# Selecting from crystals that contain aluminium by minimum direct gap

Which of 10 crystals that contain aluminium has a minimum direct gap of 2.8 eV? A deviation of up to 0.2 eV is accepted. The minimum direct gap is computed with PBE0@PBE in GPAW, for one crystal after another. PBE was used for an earlier relaxation of the crystal structures. The following table lists the mean atomic mass of the candidates, which is already known.

```json
[
  {"candidate": "Al2Te3", "structure": "P6_1", "mean atomic mass (u)": 87.4},
  {"candidate": "AlInP2", "structure": "P3m1", "mean atomic mass (u)": 50.9},
  {"candidate": "YAlGa4N6", "structure": "P3m1", "mean atomic mass (u)": 39.9},
  {"candidate": "Na2ZrAlBO6", "structure": "R3m", "mean atomic mass (u)": 24.6},
  {"candidate": "AlIn2N3", "structure": "I-4m2", "mean atomic mass (u)": 49.8},
  {"candidate": "YAlO3", "structure": "I4/mcm", "mean atomic mass (u)": 32.8},
  {"candidate": "MgZnAl4O8", "structure": "F-43m", "mean atomic mass (u)": 23.3},
  {"candidate": "AlN", "structure": "rock salt", "mean atomic mass (u)": 20.5},
  {"candidate": "Al2SbAs", "structure": "R3m", "mean atomic mass (u)": 62.7},
  {"candidate": "Li3AlMo2As2O14", "structure": "P-1", "mean atomic mass (u)": 27.9}
]
```

Earlier results cover crystals that contain aluminium. They show that a higher mean atomic mass mostly comes with a smaller minimum direct gap. The workflow uses this to pick candidates.

Candidate one is Na2ZrAlBO6. It yields 5.4 eV.

This result is too high. The next candidate therefore has a higher mean atomic mass. It is AlInP2, with a mean atomic mass of 50.9 u. Its result is 2.9 eV.

This crystal is the one that was looked for. The search ends here.